The candidates are 15 crystals that contain magnesium. The goal is a volume per atom of 23.2 Å³, within 0.8 Å³. Each candidate is calculated separately with PBEsol in VASP 6.6.1.

The table below gives the known mean atomic mass of each candidate.

```
candidate       structure  mean atomic mass (u)
Mg4SiPbO8           F-43m                  32.9
MgSn2S3              Immm                  59.7
MgCdSn4O6            P3m1                  59.0
Mg2CrSO8             Amm2                  21.7
Ba2Mg4BiAs3            Cm                  80.6
Na4MgAg              I422                  37.4
LaMgScO4           P4/nmm                  38.9
Mg4TiSiO8            P3m1                  21.5
MgAgSn       half-Heusler                  83.6
MgIn4P4O            P-43m                  62.3
MgHgTe2              Imma                 120.0
MgS             NiAs type                  28.2
LuYMgAl             F-43m                  78.8
NaLaMg4Bi4           P2/m                 109.5
MgSnPbBr6            P312                  92.2
```

For crystals that contain magnesium, earlier results show a trend. Where the mean atomic mass is higher, the volume per atom is mostly larger. The choice of candidates follows this trend.

The first candidate is MgIn4P4O. Its volume per atom comes out as 20.3 Å³.

Since the value is too low, the next crystal needs a higher mean atomic mass. LuYMgAl has a mean atomic mass of 78.8 u. Its calculated value is 23.3 Å³.

The target of 23.2 Å³ is met by this crystal. The search stops after two runs.